A screen of crystals of space group R-3m that contain carbon for a chosen density

The aim is to find, among 12 crystals of space group R-3m that contain carbon, a crystal with a density of 13.38 g/cm³, accepted within 0.40 g/cm³. Each candidate is calculated separately with SevenNet-l3i5, using SevenNet.

Each candidate's mean atomic mass is already known. The table below lists these values.

```
candidate  mean atomic mass (u)
Nb2BC                     52.16
ScTiC2                    29.21
SiC                       20.05
Li6SeC                    16.58
HfTaC2                    95.87
Hf4VC5                    82.50
Nb5C2N3                   53.06
ZrTa4C5                   87.51
Hf2HC                     92.50
ZrTa3C4                   85.26
Hf3TiC4                   78.92
Zr3Hf2CN4                 69.87
```

The choice of candidates is guided by earlier results for crystals of space group R-3m that contain carbon: there, a higher mean atomic mass mostly comes with a higher density.

The first candidate is Zr3Hf2CN4, with a calculated density of 9.50 g/cm³. Since the value is too low, a candidate with a higher mean atomic mass is chosen next. This is HfTaC2, whose mean atomic mass is 95.87 u, and its result is 13.45 g/cm³. This crystal is the one that was looked for, so the search ends here.